## Matching a set longitudinal speed of sound within a group of crystals of three elements

Task: find which of 12 crystals of three elements has a longitudinal speed of sound of 6.304 km/s within 0.100 km/s, calculating the longitudinal speed of sound with PBE in the unnamed code for one candidate at a time. Earlier calculations give the volume per atom of each candidate:

```
candidate,structure,volume per atom (Å³)
PbZrO3,cubic perovskite,14.674
AlCuO2,P6_3/mmc,10.246
TiSn3O8,C222,13.610
GaInO3,C2/m,12.841
RuMoN2,R-3m,9.947
TiBeCo2,Heusler,10.897
TaNbN2,P-3m1,10.910
Al3Ru4Ge,Im-3m,13.550
MgSnO3,R-3,11.710
Sc5InN6,P2/m,11.742
AlHO2,Pnma,7.589
Ta3NbN4,C2,10.934
```

Guide: for crystals of three elements, earlier results show a lower longitudinal speed of sound mostly where the volume per atom is larger.

First: Sc5InN6, giving 8.631 km/s.

Too high, hence PbZrO3, with volume per atom 14.674 Å³, which is larger. It gives 5.753 km/s.

Linear estimate from the last two results: volume per atom about 14.113 Å³. Closest remaining: TiSn3O8 at 13.610 Å³, result 6.312 km/s.

This is the crystal sought. The search took three runs.